## Target density for TiSe3 (P2_1/m) through adjustment of the share of Se replaced by Te

Using r2SCAN+D3(BJ) in VASP 6.6.1, we look for the share of Se replaced by Te at which the density of TiSe3 (P2_1/m) equals 6.509 g/cm³ to within 0.040 g/cm³. Keep in mind that calculations can be run only at 0, 33.3, 50, 83.3 and 100 %, so the answer has to be one of these settings.

A first run at 100 % yields 6.605 g/cm³.
Because the first run already sat at the end of the range and came out too high, every remaining setting lies on one side of it. We therefore continued with 50 % and obtained 6.110 g/cm³.
A linear estimate from the last two runs puts the target near 90 %. We run at 83.3 %, the closest setting available, and get 6.498 g/cm³.
The result lies within the tolerance, which completes the search after three runs.